Search over biaxial strain in the (0001) plane for a wanted band gap of AlGaO3 (R3c)

At which biaxial strain in the (0001) plane does the band gap of AlGaO3 (R3c) reach 4.081 eV within 0.020 eV? Determined by calculations with PW91 in SIESTA. Crystal structures relaxed with LDA before these calculations. Of all settings, only -1, -0.5, 0, +0.5 and +1 % can be used for runs.

At +0.5 %: 4.118 eV. Too high, direction unknown from one run. Second run at 0 % gives 4.200 eV. Wrong direction. Next +1 %, on the other side: 4.033 eV. No setting meets the target of 4.081 eV. The neighbouring settings +0.5 % and +1 % bracket it, but neither is within tolerance. Closest is +0.5 % with 4.118 eV. A linear interpolation reaches the target at about +0.72 %.